Selection from crystals that contain zinc by effective hole mass

Which of 14 crystals that contain zinc has an effective hole mass of 0.271 mₑ, within 0.010 mₑ? The effective hole mass is calculated with PBEsol in GPAW 26.7.0, one candidate at a time.

For each candidate, the minimum direct gap from previous calculations is given in the table below.

| candidate | structure | minimum direct gap (eV) |
|---|---|---|
| ZnCd6Te6S | Cm | 0.6 |
| Zn2TeSe | P-4m2 | 0.9 |
| Zn2SeS | R3m | 1.4 |
| MgZn4Hg3S8 | Pm | 0.7 |
| Zn2CdHgTe4 | Cm | 0.5 |
| MgZn4CdS6 | C2 | 2.0 |
| ZnGeP2 | I-42d | 1.2 |
| MgZn5Te3S3 | P3m1 | 0.4 |
| ZnGa2Te4 | I-4 | 1.1 |
| CaZn2SeS2 | P3m1 | 1.6 |
| Zn4HgTe5 | I-4 | 0.8 |
| ZnCd4Te5 | Cm | 0.7 |
| Zn2PbSeS2 | I-4m2 | 1.3 |
| Mg3Zn3Se2S4 | Cm | 1.6 |

Earlier results for crystals that contain zinc show that a larger minimum direct gap mostly comes with a larger effective hole mass. This trend guides the choice of candidates.

First, ZnGa2Te4 is calculated. Its effective hole mass is 0.191 mₑ. Too low. Moving to a larger minimum direct gap, the next candidate is Zn2SeS (1.4 eV), with a result of 0.278 mₑ. This lies inside the tolerance, which identifies this crystal as the one sought.